Which of 10 crystals that contain calcium has an effective electron mass of 0.27 mₑ, within 0.04 mₑ? We calculate the effective electron mass one candidate at a time with r2SCAN in VASP. The crystal structures were relaxed beforehand with PBEsol. Here is the band gap of each candidate, as found in earlier calculations.

| candidate | band gap (eV) |
|---|---|
| CaHgF4 (Cmmm) | 3.078 |
| Ca2TiSnO6 (Amm2) | 3.194 |
| CaMg2BiP (P3m1) | 0.956 |
| Ca4SbPO (Amm2) | 1.358 |
| Ca4Cl5F3 (P-43m) | 5.772 |
| Ca2CdC3N6 (C2/m) | 3.433 |
| CaSn2PbO6 (P4/mmm) | 2.379 |
| CaPb3Se4 (Pm-3m) | 0.578 |
| CaPbF4 (R-3m) | 5.006 |
| BaCaZr2O6 (Pmm2) | 3.807 |

Earlier results give us a hint for crystals that contain calcium. Those whose band gap is larger mostly have an effective electron mass that is larger, so we pick candidates with that in mind. For CaPbF4, the first candidate, we obtain 0.58 mₑ. That is too high, so the next candidate should have a smaller band gap: BaCaZr2O6, with 3.807 eV. It gives 0.68 mₑ. Against expectation, BaCaZr2O6 ends up further from the target. The band gap is only part of the picture, and the search continues. Since the result is above the target, we pick a crystal with a smaller band gap, namely CaSn2PbO6 (2.379 eV). It gives 0.27 mₑ. This is close enough, so the search ends with this crystal after three runs.